Finding the share of Ti replaced by Nb at which TiB2 (P6/mmm) has the desired density

The aim is to find the share of Ti replaced by Nb at which the density of TiB2 (P6/mmm) comes to 5.49 g/cm³, within 0.10 g/cm³. Calculations with PBEsol in VASP 6.6.1 are used for this. Only the settings 0, 33.3, 66.7 and 100 % are available for runs.

A first run is made at 0 %. It gives 4.59 g/cm³. The first value, obtained at the extreme setting, falls short of the target. Only one side is left open, and the next run, with 33.3 %, gives 5.42 g/cm³. This value meets the tolerance, and no further runs are needed.